**Finding a target volume per atom among crystals that contain silicon**

Our goal is a volume per atom of 13.4 Å³, within 0.2 Å³, among 15 crystals that contain silicon. We run PBEsol in VASP on one candidate at a time.

For every candidate, the mean atomic mass is known beforehand and listed here.

| candidate | structure | mean atomic mass (u) |
|---|---|---|
| VNi4Si10 | R-3m | 37.8 |
| LaNiPtSi2 | I4mm | 89.8 |
| HfNi6Si3Ge3 | P-6m2 | 64.1 |
| Hf2SiPbO8 | Imm2 | 60.0 |
| Mg2CuAuSi2 | F222 | 60.9 |
| HfTi7Si8 | Pmmm | 46.1 |
| SiGe5Sn2 | R3m | 78.6 |
| TaNi2Si2 | I4/mmm | 70.9 |
| MgZnSiGeN4 | P1 | 30.8 |
| Ni3IrSi4 | Pm | 60.1 |
| ZrPt7Si8 | Pm | 105.1 |
| Mg2SiO4 | Pnma | 20.1 |
| CoNi4Pt3Si8 | Pm | 69.0 |
| WMoSi3Ge | Amm2 | 72.8 |
| MgNi2Si | P6_3/mmc | 42.4 |

Among crystals that contain silicon, a higher mean atomic mass mostly goes with a larger volume per atom, according to earlier results. That helps us decide which candidate to try.

The search begins with Mg2SiO4. Its volume per atom is 10.4 Å³.

The value is below the target, so we go to a higher mean atomic mass. VNi4Si10, with 37.8 u, gives 13.3 Å³.

That matches the target within the tolerance, and the search ends with this crystal.